### Which pressure brings the mean nearest-neighbour distance of W4Si7Ge (Amm2) to a set value?

For W4Si7Ge (Amm2), find the pressure that gives a mean nearest-neighbour distance of 2.592 Å, to within 0.001 Å. You compute each setting with MACE-MPA-0 in MACE 0.3.16. For this task, you pick your runs from 0, 2, 4 and 8 GPa and from nothing else.

The search begins at 0 GPa, which gives 2.609 Å. The current value is too high. From physics we know that pressure usually brings the atoms closer together, so 2 GPa is the sensible next choice. It yields 2.605 Å.

Drawing a straight line through the last two results puts the target near 8.5 GPa. The run at 8 GPa, the nearest setting, gives 2.592 Å. This lies within the tolerance, so the search stops.